Screening of crystals of four elements for a target density

The search concerned 15 crystals of four elements. A density of 8.12 g/cm³, with a tolerance of 0.30 g/cm³, was to be found, and the candidates were calculated one at a time at the MACE-MPA-0 level with MACE.

The table below gives the previously known mean atomic mass of each candidate.

| candidate | structure | mean atomic mass (u) |
|---|---|---|
| La2TiCuO6 | Fm-3m | 49 |
| CaLa2MnO6 | R-3 | 47 |
| ScMnIn2Ni4 | R-3m | 71 |
| ZrHf2TiN4 | P2/m | 69 |
| MnAgAsS3 | Cc | 56 |
| Li4SiGeS6 | Cm | 27 |
| SrMgCuP2 | P3m1 | 47 |
| Ni3Pd2PtSi3 | Amm2 | 74 |
| Ba2ZnSeO6 | Fm-3m | 52 |
| CoPtSiGe | P4mm | 89 |
| ZrNbSi2Ge2 | C2 | 64 |
| Hg2Pb2SeS3 | R3m | 124 |
| La2MnCdO6 | R-3 | 54 |
| NiIrSiGe | Pmn2_1 | 88 |
| LiCuBi2O6 | R32 | 58 |

Since, for crystals of four elements, a higher mean atomic mass has mostly been accompanied by a higher density in earlier results, candidates are chosen with this in view.

1. For NiIrSiGe, calculated first, the result was 10.31 g/cm³.
2. Since the last result was too high, a candidate with a lower mean atomic mass was taken. For ScMnIn2Ni4 (71 u), 7.92 g/cm³ was obtained.

This crystal meets the tolerance and is recorded as the result of the search, which required two runs.